**Tuning Ge (diamond) to a chosen Young's modulus by varying the share of Ge replaced by Si**

Using VASP with PBEsol, we search for the share of Ge replaced by Si at which Ge (diamond) has a Young's modulus of 147.90 GPa, to within 1.00 GPa. Runs can be done at 0, 12.5, 50, 87.5 and 100 %, but not at any setting in between or beyond.

A first calculation at 100 % yields 151.65 GPa. The value from the first run, taken at one end of the settings, is too high. Settings on one side are all that is left to try. Next comes 87.5 %, giving 148.04 GPa. This result is close enough, so no further runs are needed.